Screening of crystals that contain phosphorus for a target estimated Vickers hardness

From a set of 10 crystals that contain phosphorus, a crystal with an estimated Vickers hardness of 5.19 GPa, within 0.30 GPa, is to be found by successive GFN1-xTB calculations with tblite. The following table lists the candidates together with their bulk modulus, taken from earlier calculations.

```
candidate	bulk modulus (GPa)
In5AsP3N (Imm2)	64.5
InB3P4 (I-42m)	120.2
Al4Ga4P7N (Cm)	70.1
GaB3P2N2 (Cm)	158.1
B6AsP5 (Cm)	160.8
In8AsP7 (R3)	66.7
Al3GaIn2P6 (P3m1)	70.2
AlIn2AsP2 (I-4m2)	65.6
Al2In3AsP4 (Cm)	65.7
Al2Ga2BP5 (R3m)	80.7
```

Earlier results for crystals that contain phosphorus show that a higher bulk modulus mostly goes with a higher estimated Vickers hardness, and this trend is used to guide the choice of candidates. AlIn2AsP2 is calculated first and gives 3.44 GPa. As the result is too low, Al2Ga2BP5 is calculated next, its bulk modulus of 80.7 GPa being higher. It yields 5.84 GPa. A linear estimate from the last two results puts the target near a bulk modulus of 76.6 GPa. The nearest remaining candidate, Al3GaIn2P6, with 70.2 GPa, yields 4.81 GPa. The wanted crystal could not be located among the candidates examined. It is inferred from the results and the governing rule that its bulk modulus lies between 70.2 GPa and 80.7 GPa, a range in which no untried candidate is found. Across the three runs performed, the closest value, 4.81 GPa, was computed for Al3GaIn2P6.